The question is at which biaxial strain in the (0001) plane the band gap of Zn2AlGa3O8 (R-3m) reaches 2.81 eV, within 0.01 eV. Calculations with PBEsol in Quantum ESPRESSO 7.5 are used to answer it. It should be recorded that runs were possible at -0.75, 0, +0.75 and +1.5 % and at no other settings.

The initial run at +0.75 % returned 2.77 eV.

As the value is too low and the direction is not yet known, a second point was calculated at 0 %. The result was 2.81 eV.

The result at 0 %, 2.81 eV, falls within the tolerance. The target of 2.81 eV was thus met after two runs.